Picking one of the sheets that contain iodine by its effective electron mass

Take 10 sheets that contain iodine. We look for an effective electron mass of 0.388 mₑ, with a tolerance of 0.008 mₑ. We calculate one crystal after another with r2SCAN+D3(BJ) in GPAW.

The table below lists the minimum direct gap for each candidate. These values come from earlier calculations.

```
candidate          form  minimum direct gap (eV)
BiTeI      single layer                     2.22
BiI3       single layer                     3.06
Cd2I3Cl        3 layers                     2.48
CdI2           2 layers                     2.99
CuI            5 layers                     2.15
MgI2       single layer                     4.78
HgI2           3 layers                     1.79
PbI2           3 layers                     2.78
MgZnI4         2 layers                     2.73
SbI3       single layer                     2.56
```

Here is a rule of thumb for sheets that contain iodine. When the minimum direct gap is larger, the effective electron mass is mostly larger, too. Earlier results support this, and we use it to choose.

1. The first candidate is BiI3. Its effective electron mass comes out at 0.438 mₑ.
2. The result is too high, so the next minimum direct gap should be smaller. MgZnI4 has 2.73 eV. It gives 0.384 mₑ.

That result falls inside the tolerance. The search ends here with this crystal, after two runs.